The question here is which of 8 crystals of space group R-3m has a maximum zone-centre phonon frequency without LO shift of 203.48 cm⁻¹, within 10.00 cm⁻¹. We calculate the maximum zone-centre phonon frequency without LO shift for one candidate at a time, using rev-vdW-DF2 in Quantum ESPRESSO 7.5.

From earlier calculations, the mean nearest-neighbour distance of each candidate is already known. The values are listed below.

| candidate | mean nearest-neighbour distance (Å) |
|---|---|
| P2Te2Se | 2.729 |
| C | 1.425 |
| As2Te2Se | 2.833 |
| CdCl2 | 2.660 |
| HgCl2 | 2.710 |
| AuO2 | 2.119 |
| AlSiSe | 2.421 |
| AlSiTe | 2.511 |

In crystals of space group R-3m, as earlier results show, the maximum zone-centre phonon frequency without LO shift mostly decreases as the mean nearest-neighbour distance becomes larger. This served as our guide in the search.

First we calculate CdCl2 and obtain 220.55 cm⁻¹.

The result is above the target. We therefore pick P2Te2Se, whose mean nearest-neighbour distance is larger at 2.729 Å, and obtain 315.61 cm⁻¹.

Here the result for P2Te2Se went against the trend in mean nearest-neighbour distance, moving away from the target. We take this into account and continue. Since the value is too high, the next choice is As2Te2Se, with a larger mean nearest-neighbour distance of 2.833 Å. Its result is 213.39 cm⁻¹.

This is the crystal we were looking for, so the search ends here.